**Search among crystals that contain sulfur for a prescribed effective hole mass**

From a set of 8 crystals that contain sulfur, a crystal with an effective hole mass of 0.234 mₑ, within 0.020 mₑ, is to be found by successive AM05 calculations with VASP. Structural relaxation was performed separately, using r2SCAN, before the properties were computed. The minimum direct gap of each candidate, as known from earlier calculations, is listed in the following table.

| candidate | structure | minimum direct gap (eV) |
|---|---|---|
| Sr2Cu2SeSF2 | P4mm | 1.39 |
| ScAlCdTe2S2 | C2 | 1.77 |
| AlInCdTe2S2 | C2 | 1.15 |
| Zn4Te3S | Cm | 0.68 |
| Li3SbS4 | I-43m | 1.89 |
| In2HgS4 | I-4 | 1.18 |
| K3SbS4 | I-43m | 2.34 |
| HfSnS4 | Imma | 0.40 |

Candidates are selected on the basis that, for crystals that contain sulfur, earlier results mostly link a larger minimum direct gap with a larger effective hole mass.

1. The search begins with Li3SbS4, for which an effective hole mass of 0.742 mₑ is calculated.
2. Since this result is too high, a crystal with a smaller minimum direct gap is selected next: In2HgS4, with 1.18 eV, which gives 0.384 mₑ.
3. A straight line through the last two results places the target at a minimum direct gap of about 0.88 eV. Of the remaining candidates, Zn4Te3S (0.68 eV) lies closest and gives 0.235 mₑ.

The target of 0.234 mₑ is thus met by this crystal, and no further candidates were examined.